### Search over biaxial strain in the (001) plane for a wanted band gap of Ga4TeSe2S (Cm)

Runs with rSCAN in GPAW 26.7.0 were made to find the biaxial strain in the (001) plane at which Ga4TeSe2S (Cm) had a band gap of 0.55 eV, within 0.01 eV. These calculations started from structures that had already been relaxed with rev-vdW-DF2. Only the settings -2.4, -1.2, 0, +1.2 and +2.4 % were available for the runs.

A first calculation was made at 0 %. The result was 0.66 eV. As the value exceeded the target and one run could not show the direction, a second run was made at +1.2 %. It returned 0.71 eV. From the last two runs, a linear estimate placed the target near -2.6 %. The nearest available setting, -2.4 %, gave 0.55 eV. This was within the tolerance of the target, and the search ended after three runs.

All runs were recorded in the following table in the sequence in which they were made.

| strain (%) | band gap (eV) |
|---|---|
| 0 | 0.66 |
| 1.2 | 0.71 |
| -2.4 | 0.55 |